The aim is to find, among 16 point defects in crystals that contain molybdenum, a crystal whose change in volume per atom is 1.1 % to within 0.2 %. Candidates are calculated one after another using PBE+D3(BJ) in VASP.

The distance to the site's neighbours of each candidate is known from earlier calculations and is listed below.

| candidate | crystal structure | defect | mean distance to neighbours (Å) |
|---|---|---|---|
| MoSe2 | P6_3/mmc | 25% Nb, +3% biaxial strain in the (0001) plane | 2.5875 |
| ReW2MoS8 | Pmm2 | Nb-doped, cell of 24 atoms | 2.4375 |
| MoS2 | P6_3/mmc | 25% As | 2.6707 |
| NbMoSe2S2 | P-6m2 | 12.5% Cl | 2.4572 |
| TaMoS4 | Pmmn | Se-doped, cell of 24 atoms | 2.5620 |
| TaW2MoS8 | P-6m2 | N-doped, cell of 36 atoms | 2.0235 |
| VMoSe2S2 | P-6m2 | Sc-doped, +2.4% biaxial strain in the (0001) plane, cell of 24 atoms | 2.5041 |
| ReMo3Se8 | Pmm2 | In-doped, cell of 24 atoms | 2.6768 |
| NbMo3S8 | Imm2 | 12.5% N | 1.9994 |
| Mo4Se3S5 | Cm | 12.5% Sc | 2.5277 |
| Mo2TeSe2S | P3m1 | 25% V | 2.4340 |
| WMoSeS3 | P3m1 | Cl-doped, cell of 36 atoms | 2.5252 |
| WMoTe2Se2 | P3m1 | As-doped, cell of 24 atoms | 2.5768 |
| WMo3Se4S4 | P3m1 | Ta-doped, cell of 36 atoms | 2.5545 |
| WMo2Se3S3 | Cm | 16.7% P | 2.4285 |
| TiMoSe2S2 | P-6m2 | In-doped, cell of 24 atoms | 2.5858 |

The selection is guided by a trend seen in earlier results for point defects in crystals that contain molybdenum: those with a larger distance to the site's neighbours tend to have a larger change in volume per atom.

The first candidate is NbMo3S8 with 12.5% N, with a change in volume per atom of -1.4 %. Since the value falls short of the target, the next candidate has a larger distance to the site's neighbours. This is WMo2Se3S3 with 16.7% P (2.4285 Å), which yields -1.9 %. For WMo2Se3S3 with 16.7% P, the result departs from the target despite the trend, which indicates that factors other than distance to the site's neighbours play a part. The search goes on. Being too low, the last result points to a larger distance to the site's neighbours. In-doped ReMo3Se8, with 2.6768 Å, is calculated next and gives 2.4 %. From the last two results, a straight line indicates a distance to the site's neighbours of roughly 2.6017 Å. MoSe2 with 25% Nb, whose distance to the site's neighbours of 2.5875 Å is nearest among those left, gives -0.1 %. On a linear estimate from the last two results, a distance to the site's neighbours of roughly 2.6304 Å is required. The nearest remaining candidate is MoS2 with 25% As, at 2.6707 Å, which yields 1.2 %. This crystal therefore meets the requirement, and the search concludes after five runs.